Selection of crystals of space group P6_3mc by band gap

For 13 crystals of space group P6_3mc, the band gap is not yet known. The crystal that reaches 0.8 eV, within 0.1 eV, is located by calculating the candidates successively with r2SCAN in the unnamed code. These calculations start from structures that had been relaxed with PBE. The following table gives the mean atomic mass of every candidate, which is available beforehand:

| candidate | mean atomic mass (u) |
|---|---|
| ScNbInC | 66 |
| AlGa2N3 | 35 |
| Na6MgO4 | 21 |
| Li6MgO4 | 12 |
| Ga2InN3 | 49 |
| ScGa2N3 | 38 |
| TiNbAlC | 45 |
| SiSnC2 | 43 |
| MgAg6O4 | 67 |
| WSiC2 | 59 |
| YAuGe | 120 |
| MgCu6O4 | 43 |
| SiC | 20 |

The selection is guided by a trend found earlier for crystals of space group P6_3mc: those with a higher mean atomic mass tend to have a smaller band gap.

The first candidate is YAuGe, for which the band gap comes out as 0.0 eV. Since the value is too low, MgAg6O4 is calculated next, its mean atomic mass (67 u) being lower. The result is 0.0 eV. Being too low, this result points to a crystal with a lower mean atomic mass. The choice falls on Ga2InN3 (49 u), which yields 0.8 eV. Since this result is within the tolerance, the crystal in question is the one looked for.